Finding the strain along [110] under uniaxial stress that gives AlSb (zinc blende) a chosen phonon-limited electron mobility at 300 K across the stress

The task here is to find the strain along [110] under uniaxial stress that brings the phonon-limited electron mobility at 300 K across the stress of AlSb (zinc blende) to 99.58 cm²/(V s), with a tolerance of 20.00 cm²/(V s). The answer comes from calculations with PBEsol using Quantum ESPRESSO. For the mobility, the bands were fitted to HSE06 in VASP, and the electron–phonon couplings come from a GGA in Quantum ESPRESSO. Calculations are available only at the following settings: -3, -1.5, 0, +1.5 and +3 %.

A first run at -1.5 % yields 422.14 cm²/(V s).

The value is too high. Since one run cannot tell us in which direction to move, we try a second setting, +1.5 %, and obtain 175.35 cm²/(V s).

A straight line through the last two runs reaches the target at about +2.4 %. The nearest available setting is +3 %, which gives 86.40 cm²/(V s).

That is close enough to 99.58 cm²/(V s), and the search stops after three runs.

The runs described above are set out in the next table, in the same order in which they were carried out.

| strain (%) | phonon-limited electron mobility at 300 K across the stress (cm²/(V s)) |
|---|---|
| -1.5 | 422.14 |
| 1.5 | 175.35 |
| 3 | 86.40 |